Searching crystals of space group P4/nmm for a target volume per atom

Which of 11 crystals of space group P4/nmm has a volume per atom of 18.960 Å³, within 0.600 Å³? We calculate the volume per atom for one candidate at a time, with MACE-MPA-0 in MACE. Each candidate comes with a known mean atomic mass, listed below.

```
candidate   mean atomic mass (u)
BaSrTiRuO6                 46.99
Lu2BiAs                   158.46
LiZrSiAs                   50.29
TiCrN2                     31.97
NaCdSi                     54.49
Mn2Sb                      77.21
CsCuCl2                    66.84
BaCaLuAsO6                 52.33
CaMnSi                     41.03
SrGeN2                     47.07
NdBrO                      80.05
```

Among crystals of space group P4/nmm, a higher mean atomic mass mostly goes with a larger volume per atom, as earlier results show. This guides our next pick. Candidate one is TiCrN2. The calculation gives 9.104 Å³. This is too low. So we pick a crystal with a higher mean atomic mass: NdBrO, with 80.05 u. It gives 20.767 Å³. A straight line through the last two results puts the target at a mean atomic mass of about 72.60 u. Mn2Sb comes nearest among those left, with 77.21 u. It gives 16.666 Å³. We stop the search after three runs. The results and the rule behind the search say that the wanted crystal should have a mean atomic mass between 77.21 u and 80.05 u. None of the untried candidates lies there. Among the crystals tried, NdBrO comes closest, at 20.767 Å³.